# Searching crystals that contain silicon for a target band gap

This search goes through 10 crystals that contain silicon until one reaches a band gap of 0.90 eV within 0.20 eV. Calculations use HSE03 in VASP 6.6.1, one candidate at a time. All calculations start from structures relaxed with r2SCAN.

The mean atomic mass is available for each candidate beforehand:

```
candidate          mean atomic mass (u)
Sc2Si2O7 (Fd-3m)                     23
K6Si2O7 (P2_1/c)                     27
Si5Sn (P2_1/m)                       43
Si13C (R3)                           27
Si4GeSnN8 (Pm)                       30
SiGe7 (P-4m2)                        67
Si2GeC (I-42d)                       35
Mg2Zn2SiGeO8 (Cm)                    29
ZrPdSi (Pnma)                        75
Ni2PtSi4 (R-3m)                      61
```

Among crystals that contain silicon, a higher mean atomic mass has mostly gone with a smaller band gap in earlier results. The search uses this to pick candidates.

We start with K6Si2O7. Its band gap comes out as 4.99 eV. The result is above the target. We move to a higher mean atomic mass and try Ni2PtSi4 (61 u), which gives 0.00 eV. Too low. The next candidate, Si5Sn, has a lower mean atomic mass of 43 u and gives 0.62 eV. A straight line through the two latest results suggests a mean atomic mass of about 35 u. The next run is for Si2GeC, at 35 u, and gives 0.99 eV. The search therefore ends here, with this crystal as the one sought.